**Search of crystals that contain selenium for a given density**

Target: density of 6.3 g/cm³, tolerance 0.2 g/cm³, among 13 crystals that contain selenium. Density is computed per candidate, using PBE in VASP 6.6.1.

Known mean atomic mass for each candidate:

<table>
<tr><th>candidate</th><th>structure</th><th>mean atomic mass (u)</th></tr>
<tr><td>WSe3</td><td>I4/mmm</td><td>105.19</td></tr>
<tr><td>Zn2Be3Se5</td><td>I-4m2</td><td>55.27</td></tr>
<tr><td>ZnBe3Se</td><td>Pmmn</td><td>34.28</td></tr>
<tr><td>Ca2Se</td><td>I-4m2</td><td>53.04</td></tr>
<tr><td>TiPdSe2</td><td>P3m1</td><td>78.06</td></tr>
<tr><td>Mo2Se5</td><td>P-3m1</td><td>83.82</td></tr>
<tr><td>PtRhSe3</td><td>cubic perovskite</td><td>106.98</td></tr>
<tr><td>B2Se</td><td>P6_3mc</td><td>33.53</td></tr>
<tr><td>YSe3</td><td>I4/mmm</td><td>81.45</td></tr>
<tr><td>Be2Se</td><td>Pnma</td><td>32.33</td></tr>
<tr><td>PbSe</td><td>I4mm</td><td>143.09</td></tr>
<tr><td>Mg3Se4</td><td>P6/mmm</td><td>55.54</td></tr>
<tr><td>Si2Se</td><td>Pm</td><td>45.05</td></tr>
</table>

Guide for the selection: in earlier results for crystals that contain selenium, mean atomic masses and densities mostly rise together.

Run 1, PtRhSe3: 7.5 g/cm³. This is too high, so a crystal with a lower mean atomic mass comes next: Mo2Se5, whose mean atomic mass is 83.82 u. It gives 6.3 g/cm³. Match found after two runs: this is the crystal that was sought.